Using PBEsol in GPAW, I searched for the biaxial strain in the (100) plane at which In5As4P (Imm2) has a density of 5.413 g/cm³, with a tolerance of 0.008 g/cm³. It should be said that runs could only be carried out at 0, +0.75, +1.5 and +2.25 %, and no intermediate settings were considered.

I started at 0 %, which gives 5.467 g/cm³. It is known that stretching a crystal usually lowers its density. As the result up to this point was too high, this pointed towards +0.75 %, which gave 5.414 g/cm³. This is close enough to 5.413 g/cm³ to meet the tolerance, and so the search ended.